At which strain along [001] under uniaxial stress does the minimum direct gap of SiGeO4 (P2_1/c) hit 3.843 eV, within 0.005 eV? We find out by running r2SCAN calculations in GPAW 26.7.0. Keep in mind that the calculations can only be done at 0, +0.75, +1.5 and +2.25 %.

Starting point: 0 %, which gives 3.883 eV. Too high at the very first setting, which was already at the edge of the range. So the search can only continue on one side, and +1.5 % is the next stop. It returns 3.813 eV. A linear estimate from the last two points puts the target near +0.86 %, so we run the closest setting, +0.75 %, and get 3.846 eV. The search ends here, since this is within the tolerance. Total: three runs.